Question: at which pressure does the mean nearest-neighbour distance of Ru (hcp) reach 2.6228 Å, within 0.0010 Å? Calculations with PBEsol in GPAW answer it. The accessible settings are limited to 0, 2.5, 5, 7.5 and 10 GPa.

Starting at 0 GPa, the result is 2.6310 Å. The result so far is too high. As pressure usually brings the atoms closer together, the search moves to 2.5 GPa, which yields 2.6250 Å. Right direction, too short a step. Going further, to 5 GPa, gives 2.6192 Å. The search ends without a match. Between 2.5 GPa and 5 GPa the result passes through 2.6228 Å, but neither run falls within the tolerance. 2.5 GPa comes closest with 2.6250 Å, and a straight line between the two results suggests about 3.4 GPa.